Solution: choosing the share of Cd replaced by Zn that gives CdAu (R-3m) its wanted volume per atom

Question: which share of Cd replaced by Zn gives CdAu (R-3m) a volume per atom of 16.32 Å³, within 0.10 Å³? It is answered by runs with PBEsol in VASP 6.6.1. The setting must be one of 0, 25, 50, 75 and 100 %, as no other runs are possible.

At 0 %, the first run gives 18.30 Å³. Result of the first run: too high, at an extreme setting. That leaves the settings on one side only. Next: 50 %, which gives 17.01 Å³. A straight line through the last two runs reaches the target at about 77 %. The nearest available setting is 75 %, which gives 16.32 Å³. Here the result meets the target of 16.32 Å³ within the tolerance, and the search is finished.